## A search among crystals that contain oxygen for a given elastic constant C11

We look among 10 crystals that contain oxygen for one with an elastic constant C11 of 248.7 GPa, within 8.0 GPa. The elastic constant C11 is calculated for one candidate at a time, with LDA in the unnamed code.

Earlier calculations give the formation energy of each candidate:

\begin{tabular}{lrr}
\hline
candidate & structure & formation energy (eV/atom) \\
\hline
Cs2RbTaO8 & I-42m & -1.72 \\
AlGa2InO6 & R3 & -2.39 \\
CuSnO2 & P4mm & -1.01 \\
Sc2CdSnO6 & P-6m2 & -2.51 \\
ScInO3 & R-3 & -2.86 \\
CaBiAsO6 & P312 & -1.85 \\
YScAl2O6 & R3 & -3.55 \\
LiBiSO & P4/nmm & -1.31 \\
CaWO4 & I4\_1/a & -2.97 \\
ScGaO3 & R-3 & -3.01 \\
\hline
\end{tabular}

In earlier results for crystals that contain oxygen, a lower elastic constant C11 mostly comes with a higher formation energy. Candidates are chosen with this in mind.

For ScInO3, the first candidate, the elastic constant C11 is 322.0 GPa. Too high, so a crystal with a higher formation energy is tried: AlGa2InO6, at -2.39 eV/atom, which gives 397.3 GPa. The value for AlGa2InO6 moved away from the target. Thus formation energy is not the only factor. We go on. Since the value is too high, we try LiBiSO. Its formation energy of -1.31 eV/atom is higher. The result is 159.3 GPa. Linear estimate: a formation energy of about -1.72 eV/atom. Nearest remaining candidate: Cs2RbTaO8, at -1.72 eV/atom. Result: 83.8 GPa. The result for Cs2RbTaO8 moved away from the target, against the rule of thumb. So formation energy is not all that counts. The search goes on. Since the value is too low, we try CaBiAsO6. Its formation energy of -1.85 eV/atom is lower. The result is 251.8 GPa. This crystal is the one sought, and the search stops.